## Selecting among crystals of space group P1 that contain oxygen by density

The goal is a density of 4.670 g/cm³, within 0.200 g/cm³, and the candidates are 12 crystals of space group P1 that contain oxygen. Calculations with PBE in VASP are done for one candidate at a time. Below is a table of the candidates and their known mean atomic mass.

| candidate | mean atomic mass (u) |
|---|---|
| Si2GePbN4O2 | 42 |
| YInSiGeO7 | 38 |
| Ca4Zr4S7O5 | 41 |
| Hf3WO8 | 71 |
| YScNb2O8 | 37 |
| ZrHfTi6O16 | 34 |
| Hf2NbWO8 | 63 |
| SiGeSnO6 | 35 |
| MgW2P2O10 | 41 |
| MgMo2P2O10 | 29 |
| TiGe3As4O2 | 60 |
| MgCr2P2O10 | 23 |

In earlier results for crystals of space group P1 that contain oxygen, the mean atomic mass and the density mostly rise together, so that a higher mean atomic mass tends to mean a higher density. The candidates are picked with this in mind.

The first candidate is MgCr2P2O10, and its density comes out at 3.431 g/cm³.

Since the value is too low, the next choice is MgMo2P2O10, with a higher mean atomic mass of 29 u. The result is 3.819 g/cm³.

From the last two results, a straight line reaches the target at a mean atomic mass of roughly 42 u. The remaining candidate closest to this is Si2GePbN4O2, at 42 u, and it gives 4.896 g/cm³.

A linear estimate from the last two results places the target near a mean atomic mass of 39 u. The closest remaining candidate is YInSiGeO7 (38 u), which gives 4.705 g/cm³.

The result lies within the tolerance, which makes this the crystal the search set out to find.